The question is which biaxial strain in the (001) plane gives Si3Ge (P-4m2) a bulk modulus of 91.8 GPa, with a tolerance of 0.6 GPa. Runs with PBEsol in Quantum ESPRESSO settle it. Our calculations admit no settings other than -2.4, -1.6, -0.8 and 0 %.

At 0 %, the starting point, the calculation yields 87.8 GPa. An extreme setting starts the search, and its result falls short of the target. This leaves candidates on one side only. Among them, -0.8 % comes next and gives 91.6 GPa. With this value inside the tolerance, the search stops. It takes two runs in all.